Target: a strain normal to the plane of 1.169 % (within 0.100 %) for MoSi2 (I4/mmm). The biaxial strain in the (001) plane is varied and each setting is calculated with PET-OMat-S in UPET 0.3.1. The entries for this crystal cover -2.4, -1.2, +1.2 and +2.4 % and no other settings.

At -1.2 %, the starting point, the result is 0.529 %.
The current result is too low, and a crystal that is stretched in a plane usually gets thinner across it. The search therefore moves to -2.4 %. This gives 1.135 %.
The result meets the target of 1.169 % within the tolerance. The search is complete.